What biaxial strain in the (001) plane brings the minimum direct gap of Ge2CO2 (I-4m2) to 1.35 eV? We accept anything within 0.01 eV and find it with PBE+D3(BJ) calculations in VASP. The settings we can run are -0.5, 0, +0.5 and +1 %, and those are the only ones available to us.

A first run at 0 % gives 1.43 eV. That is too high, and from one run we can't tell which way to go. So we try -0.5 % as well, which gives 1.46 eV.

From the last two runs, a linear estimate says about +1.33 %. We go to +1 %, as close as we can get, and the result is 1.35 eV. We can stop here. The run at +1 % gives 1.35 eV, close enough to 1.35 eV, and the search took three runs.

To keep track, this is the full list of runs, in the order they were done.

\begin{tabular}{lr}
\hline
strain (\%) & minimum direct gap (eV) \\
\hline
0 & 1.43 \\
-0.5 & 1.46 \\
1 & 1.35 \\
\hline
\end{tabular}